Searching crystals that contain boron for a target Young's modulus

Target: Young's modulus of 309 GPa ± 10 GPa among 15 crystals that contain boron. Candidates are calculated one by one with PET-OMat-S in UPET.

Known formation energies of the candidates, from earlier calculations:

| candidate | structure | formation energy (eV/atom) |
|---|---|---|
| Fe3NiB4 | Pm | -0.33 |
| Al2Ga3BN6 | P3m1 | -0.81 |
| Ta2B | Pbcn | -0.32 |
| ZrAg3B2 | P6/mmm | 0.56 |
| InBP2 | P3m1 | 0.15 |
| NdCoB2 | Pmn2_1 | -0.22 |
| Lu2FeNi3B4C2 | C222 | -0.51 |
| FeCo3Ni4B4 | Amm2 | -0.26 |
| In3BP4 | P-43m | -0.09 |
| FeB2 | P6/mmm | -0.08 |
| AlInB4P3N3 | Cm | -0.23 |
| In2BSbAs2 | Imm2 | 0.03 |
| B4PN3 | Pm | -0.60 |
| Mn3FeCo4B4 | Amm2 | -0.31 |
| B2PN | Cm | -0.31 |

Among crystals that contain boron, a higher formation energy has mostly gone with a lower Young's modulus in earlier results. The search uses this to pick candidates. B4PN3 is calculated first and gives 557 GPa. Above target. Next is In2BSbAs2, with a higher formation energy of 0.03 eV/atom: 82 GPa. A straight line through the last two results puts the target at a formation energy of about -0.27 eV/atom. Nearest remaining: FeCo3Ni4B4 (-0.26 eV/atom), which gives 289 GPa. To bring the value up, Mn3FeCo4B4 is chosen for its lower formation energy (-0.31 eV/atom). Result: 315 GPa. That is within the tolerance around the target of 309 GPa, so this crystal is the answer. The search took four runs.